For 14 films that contain arsenic, the aim was to find one with an electron affinity of 4.70 eV, within 0.04 eV. The electron affinity was obtained one candidate at a time, with LDA in CP2K 2026.2. All structures used here had first been relaxed with r2SCAN.

From earlier calculations, the following values of band gap are available for the candidates:

| candidate | crystal structure | film | band gap (eV) |
|---|---|---|---|
| Al4SbAs3(010) | Cm | 10.3 Å | 0.74 |
| Al2In3As5(11-20) | R3m | 4.2 Å | 1.71 |
| ZnAsS(010) | Pnma | 3.7 Å | 0.93 |
| Ga3In2SbAs4(11-20) | R3m | 6.3 Å | 0.34 |
| Al2Ga3As5(100) | I-4m2 | 8.0 Å | 1.05 |
| Al3Ga2As5(11-20) | R3m | 6.0 Å | 0.35 |
| Ga4CdAs4S(11-20) | R3m | 4.0 Å | 1.74 |
| Al5SbAs3P(010) | Cm | 4.1 Å | 1.95 |
| Al2GaInSbAs3(010) | Cm | 4.2 Å | 1.66 |
| Ga5As2P3(100) | C2 | 17.5 Å | 1.00 |
| Ga5Sb2As2P(11-20) | R3m | 4.1 Å | 1.29 |
| In3SbAs2(100) | I-4m2 | 6.6 Å | 0.24 |
| GaInAsN(11-20) | R3m | 5.4 Å | 0.18 |
| In5AsP3N(010) | Imm2 | 8.2 Å | 0.26 |

For films that contain arsenic, a larger band gap has been found in earlier results to go mostly with a smaller electron affinity. The choice was guided by this.

A value of 3.83 eV was obtained for Ga5As2P3(100), the first candidate. Too low a result was obtained, and the next candidate, GaInAsN(11-20), was picked for its smaller band gap of 0.18 eV. Its result is 4.68 eV. This crystal is therefore the one that was looked for, and the search was ended there.